We look among 12 films with (110) faces for one with an electron affinity of 2.151 eV, within 0.100 eV. The candidates are calculated one after the other with HSE06@PBE, using GPAW. The geometries were not relaxed with the method used here but beforehand with PBEsol. The table below lists the band gap of each candidate, taken from earlier calculations.

```
candidate      crystal structure                   film  band gap (eV)
LiI(110)               rock salt                  6.3 Å            4.1
Si3GeC2(110)              C222_1                 13.6 Å            1.1
GeSe2(110)                 I-42d                 12.2 Å            2.3
KInS2(110)                 I-42d                 10.1 Å            3.2
Li2GeO3(110)              Cmc2_1                 14.3 Å            5.2
ZrO2(110)               I4_1/amd                  8.5 Å            5.6
Cs2SiF6(110)               Fm-3m                  9.4 Å            8.5
SnSeS(110)                     –  8 Å, S at the surface            1.5
AlGa2Sb3(110)             C222_1                 11.6 Å            0.9
SiO2(110)                 rutile                 14.8 Å            5.9
GaAlP2(110)                I-42d                  5.8 Å            1.1
MgZnHF3(110)                Cmcm                 13.5 Å            7.1
```

Within films with (110) faces, earlier calculations suggest that a larger band gap usually comes with a smaller electron affinity. That tendency guides which candidate is tried next. The first candidate is AlGa2Sb3(110), whose electron affinity comes out as 3.892 eV. That is too high, so the next candidate is a crystal with a larger band gap: Li2GeO3(110), whose band gap is 5.2 eV. It gives 2.150 eV. The result fits the target, so this is the crystal in question. In all, two runs were made.